At what biaxial strain in the (0001) plane does the mean nearest-neighbour distance of Mg2SiGeO6 (R3) reach 1.831 Å, to within 0.002 Å? Calculations with PBEsol in VASP 6.6.1 answer the question. Only certain settings are open to the calculations here, namely -3.6, -2.4, -1.2 and 0 %.

A first calculation at −1.2 % comes out at 1.842 Å.

At this point the value is too high. It is well established that stretching a crystal usually moves its atoms apart, so −2.4 % is the sensible next step. It gives 1.832 Å. That meets the target: at −2.4 %, the result is 1.832 Å, close enough to 1.831 Å, after two runs.